Setting the maximum zone-centre phonon frequency without LO shift of AlGaIn2O6 (P-6m2) by varying the pressure

At what pressure does the maximum zone-centre phonon frequency without LO shift of AlGaIn2O6 (P-6m2) reach 730.51 cm⁻¹, to within 3.00 cm⁻¹? We answer this with PBE calculations in VASP. Calculations are available only at 0, 3, 6 and 9 GPa, so the answer has to be one of these settings.

A first calculation at 0 GPa yields 694.53 cm⁻¹. Starting from the end of the range gave a value that was too low. That leaves settings on one side only. With 6 GPa the result is 730.87 cm⁻¹. We have thus reached 730.51 cm⁻¹ within the tolerance, and the search finishes here. For the record, interpolating between the runs gives about 5.94 GPa as the setting for exactly 730.51 cm⁻¹.